## Finding the biaxial strain in the (0001) plane that gives SrMg3 (P6_3/mmc) a chosen mean nearest-neighbour distance

At which biaxial strain in the (0001) plane does the mean nearest-neighbour distance of SrMg3 (P6_3/mmc) come to 3.2824 Å, within 0.0005 Å? Calculations with r2SCAN in VASP answer this. Runs are available only at the following settings: 0, +0.75, +1.5 and +2.25 %.

The first run, at 0 %, gives 3.2797 Å.

So far the result is too low. It is known that stretching a crystal usually moves its atoms apart, which points the search toward +1.5 %. That run gives 3.2861 Å.

A linear estimate from the last two runs points to about +0.63 %. The run is made at +0.75 %, the nearest available setting, and yields 3.2825 Å.

This result is close enough to the target of 3.2824 Å, and the search stops after three runs.